Target: a maximum zone-centre phonon frequency without LO shift of 756.91 cm⁻¹, give or take 20.00 cm⁻¹. Candidates: 12 crystals of space group I4/mmm that contain oxygen. Method: r2SCAN in VASP 6.6.1, one crystal per run.

From earlier calculations, the mean nearest-neighbour distance of each candidate is already known:

| candidate | mean nearest-neighbour distance (Å) |
|---|---|
| SiPb2O4 | 2.028 |
| Sr4Sb2O | 2.861 |
| Sr4Bi2O | 2.889 |
| Sr2Ti2Sb2OF2 | 2.428 |
| Bi2SeO2 | 2.516 |
| Sr2HfO4 | 2.160 |
| Sr2ZrO4 | 2.172 |
| La2TeO2 | 2.626 |
| Sr4P2O | 2.699 |
| P2SeO2 | 2.194 |
| Zr2N2O | 2.043 |
| Sr4As2O | 2.743 |

For crystals of space group I4/mmm that contain oxygen, earlier results point one way: a larger mean nearest-neighbour distance mostly comes with a lower maximum zone-centre phonon frequency without LO shift. The choice of candidate follows this.

First candidate: Sr2Ti2Sb2OF2. Its maximum zone-centre phonon frequency without LO shift comes out at 472.95 cm⁻¹. The result is below the target, so we move to a smaller mean nearest-neighbour distance. Zr2N2O has 2.043 Å and gives 759.88 cm⁻¹. That matches the target of 756.91 cm⁻¹, so this crystal is the one, found after two runs.